We want the density of Fe2Ni3Pt3 (Pmm2) to be 14.24 g/cm³, give or take 0.02 g/cm³. The setting we change is the biaxial strain in the (001) plane. Each run is a PBEsol calculation in Quantum ESPRESSO. Keep the available settings in mind. They are 0, +0.8, +1.6 and +2.4 %, and nothing in between.

At +1.6 %, the first run gives 14.10 g/cm³.

With the value too low, we look to what we know: stretching a crystal usually lowers its density. This points to +0.8 %, which gives 14.24 g/cm³. That falls within the tolerance. We are done after two runs.